At which biaxial strain in the (0001) plane does the density of HfSe2 (CdI2 type) come to 7.446 g/cm³, within 0.008 g/cm³? Calculations with r2SCAN+rVV10 in VASP 6.6.1 are used to answer this. Calculations are available only at the following settings: -0.5, 0, +0.5 and +1 %.

Starting at 0 %, the result is 7.391 g/cm³. It is known that stretching a crystal usually lowers its density. With the current value too low, the next run therefore uses -0.5 % and returns 7.448 g/cm³. This value is acceptable, being within the tolerance, and the search concludes with two runs in all. Between the runs, interpolation puts exactly 7.446 g/cm³ at about -0.482 %.